**Selecting a crystal from crystals that contain silver by its band gap**

We search 11 crystals that contain silver for a crystal with a band gap of 1.55 eV, accepting deviations up to 0.10 eV. Each candidate is calculated separately with r2SCAN in Quantum ESPRESSO. The crystal structures were taken from an earlier relaxation with PBE.

The candidates are listed below together with their mean atomic mass, which is known beforehand.

\begin{tabular}{lr}
\hline
candidate & mean atomic mass (u) \\
\hline
AgAu (WC type) & 152.42 \\
Ta2Ag3W3 (R-3m) & 154.63 \\
AgI (rock salt) & 117.39 \\
KAg2PS4 (I-42m) & 51.76 \\
RbK2Cr2AgO8 (P-3m1) & 35.97 \\
RbMg2AgF6 (P4/mmm) & 35.59 \\
RbAgS (I4/mmm) & 75.13 \\
Na5AgF6 (P2/m) & 28.07 \\
AgBr (zinc blende) & 93.89 \\
Li2AgF3 (C2/m) & 29.79 \\
NaAgPdH4 (I-4m2) & 34.47 \\
\hline
\end{tabular}

Among crystals that contain silver, a higher mean atomic mass has in earlier results mostly gone together with a smaller band gap. The search uses this to decide which candidate to try. The first candidate is Li2AgF3, for which the band gap comes out as 2.68 eV. This is too high, so the next candidate should have a higher mean atomic mass. We choose RbAgS, whose mean atomic mass is 75.13 u, and obtain 1.94 eV. The straight line through the last two results hits the target near 99.03 u in mean atomic mass. Of the crystals left, AgBr is nearest, with 93.89 u. It comes out at 1.49 eV. That agrees with the target of 1.55 eV closely enough, so this is the crystal in question, and the search stops.